# Picking a crystal with a set Debye temperature from crystals that contain antimony

The question is which of 15 crystals that contain antimony has a Debye temperature of 257.1 K, within 10.0 K. To answer it, the Debye temperature is calculated with PET-OMat-S in UPET, one candidate after the other.

The candidates and their known values of the mean atomic mass are given below.

| candidate | mean atomic mass (u) |
|---|---|
| AlIn3SbN3 (Pm) | 67 |
| In6SbAs5 (Cm) | 99 |
| Cu2Au2SnSb (I4mm) | 127 |
| InAu2PdSb (P3m1) | 147 |
| CdCuSb (half-Heusler) | 99 |
| Ga3SbAs2 (P3m1) | 80 |
| In6Sb5As (P-4m2) | 114 |
| CuAgSb2 (P-3m1) | 104 |
| AlBSbAs (Pmm2) | 59 |
| Al2GaIn4B3Sb10 (C2) | 92 |
| Ca3Ag3SbP2 (P-6) | 70 |
| Cd3Sb2 (Pn-3m) | 116 |
| MnCo2Sb (Heusler) | 74 |
| GaAlSb2 (P-4m2) | 85 |
| In2B2SbP3 (Fmm2) | 58 |

The choice here is guided by earlier results for crystals that contain antimony: a higher mean atomic mass mostly comes with a lower Debye temperature.

1. For In6Sb5As, the first candidate, the calculated Debye temperature is 186.2 K.
2. This is too low, so a crystal with a lower mean atomic mass is tried next: Al2GaIn4B3Sb10, whose mean atomic mass is 92 u. It gives 244.1 K.
3. A linear estimate from the last two results places the target near a mean atomic mass of 87 u. The closest remaining candidate is GaAlSb2 (85 u), which yields 266.8 K.

With this result, the search has found its crystal after three runs.